## Value of the share of O replaced by S for a chosen lattice parameter c in Ge2SnO6 (C2)

The lattice parameter c of Ge2SnO6 (C2) should reach 6.02 Å, within 0.03 Å. The share of O replaced by S needed for this is found from PBE calculations in CP2K. Calculations are available only at the following settings: 0, 33.3, 66.7, 83.3 and 100 %.

Starting at 83.3 %, the value comes out as 6.94 Å.

The value is too high. With only one run the direction is unknown, so a second run follows at 33.3 %, giving 6.12 Å.

The last step fell short of the target, so the search continues to 0 %, which gives 5.95 Å.

The target of 6.02 Å falls between the results for 0 % and 33.3 %, which are neighbours among the available settings. Neither result is within the tolerance, so the search ends without a match. The nearest value, 5.95 Å, comes from 0 %, and linear interpolation places the target at about 14 %.